Which of 11 crystals of space group P-4m2 has an elastic constant C12 of 25 GPa, within 2 GPa? Candidates are calculated one at a time with PBEsol in CP2K. The following table gives the formation energy of every candidate. These values come from earlier calculations.

| candidate | formation energy (eV/atom) |
|---|---|
| SiPb3 | 0.42 |
| Zn2SeO | -0.93 |
| HfAlTlP2 | -0.25 |
| YGaN2 | -0.90 |
| SiSn3 | 0.12 |
| Ge2SnPb | 0.17 |
| Cd2SeO | -0.72 |
| HfGeO4 | -2.47 |
| Al2SbAs | -0.24 |
| SiGe3 | 0.02 |
| SiC3 | 0.40 |

Earlier results for crystals of space group P-4m2 show that those with a higher formation energy mostly have a lower elastic constant C12. This was used to guide the choice.

SiSn3 is calculated first. Its elastic constant C12 is 20 GPa.

Too low a value calls for a lower formation energy. The next candidate, SiGe3 with 0.02 eV/atom, gives 21 GPa.

The value is under the target. Next is Al2SbAs, whose formation energy is lower, at -0.24 eV/atom. The result is 24 GPa.

With this result the search is complete: this crystal is the one required.